# Matching a target minimum direct gap among crystals of three elements

This search looked for a crystal among 8 crystals of three elements whose minimum direct gap came to 0.249 eV within 0.050 eV, calculating each candidate in turn with revPBE+D3(BJ) in GPAW. The crystal structures had been relaxed beforehand with r2SCAN. The candidates and their known values of mean atomic mass were as follows.

| candidate | structure | mean atomic mass (u) |
|---|---|---|
| AlAgTe2 | I-42d | 97.5 |
| Zn2CdS3 | P3m1 | 56.6 |
| AgInTe2 | I-42d | 119.5 |
| Cd3HgS4 | P3m1 | 83.3 |
| GaAgTe2 | I-42d | 108.2 |
| Si7SnC8 | P3m1 | 25.7 |
| GaAl3As4 | Cm | 56.3 |
| LiCuS | P6_3/mmc | 34.2 |

In earlier results for crystals of three elements, those with a higher mean atomic mass had mostly shown a smaller minimum direct gap. The candidates were selected on this basis.

1. The first candidate was Cd3HgS4, with a minimum direct gap of 0.732 eV.
2. Since the value was above the target, the search moved to a higher mean atomic mass with GaAgTe2, at 108.2 u, which gave 0.403 eV.
3. The value lay above the target. AgInTe2, with a higher mean atomic mass of 119.5 u, was calculated next and gave 0.219 eV.

This crystal met the tolerance, and the search stopped after three runs.